**Worked solution: matching the volume per atom of BaNb2SnO6 (P4/mmm) by choice of biaxial strain in the (001) plane**

Question: for which biaxial strain in the (001) plane is the volume per atom of BaNb2SnO6 (P4/mmm) equal to 13.89 Å³, within 0.03 Å³? I settle it with calculations at the SevenNet-0 level in SevenNet. I can only carry out calculations at -3, -2, -1 and 0 % and at no other setting.

I start at 0 %, which gives 14.05 Å³. So far the value is too high. From physics, stretching a crystal usually gives it more volume. I therefore continue with -2 %, and the result is 13.70 Å³. I draw a straight line through the last two results. It meets the target near -0.9 %, so I run at -1 %, the closest setting, and get 13.87 Å³. That is close enough to the target of 13.89 Å³, and I stop.

All runs from the steps above are listed below in the order I made them.

```
strain (%)  volume per atom (Å³)
0                          14.05
-2                         13.70
-1                         13.87
```